Our aim is to tune the thickness of a film with (110) faces until the mean nearest-neighbour distance of GaP (zinc blende) equals 2.3425 Å within 0.0010 Å, with every step computed using CHGNet 0.3.0 in the chgnet package. A run is possible at each of 5.8, 9.6, 13.5 and 17.3 Å, and these are the only settings we can use.

A first calculation at 17.3 Å returns 2.3628 Å. The first run already used a setting at one end of the available range, and its value came out too high. Only settings on one side of it are therefore left to try, so the search moves on to 9.6 Å, which gives 2.3525 Å. The previous step moved toward the target without reaching it. We therefore continue to 5.8 Å, where the result is 2.3427 Å. With this result inside the tolerance, the search stops, having taken three runs in total.